The task is to find the pressure at which HfNbO4 (P-4m2) has a density of 9.02 g/cm³, within 0.04 g/cm³. The calculations are carried out with PBEsol in Quantum ESPRESSO 7.5. The set of available settings is limited to 0, 5, 10, 15 and 20 GPa.

At 15 GPa, the first calculation gives 9.38 g/cm³. At this stage the value is too high. We know that pressure raises the density, so we move to 10 GPa and obtain 9.20 g/cm³. A straight line through the last two runs reaches the target at about 5.0 GPa. The nearest available setting is 5 GPa, which gives 9.01 g/cm³. That is within the tolerance, so the search finishes after three runs.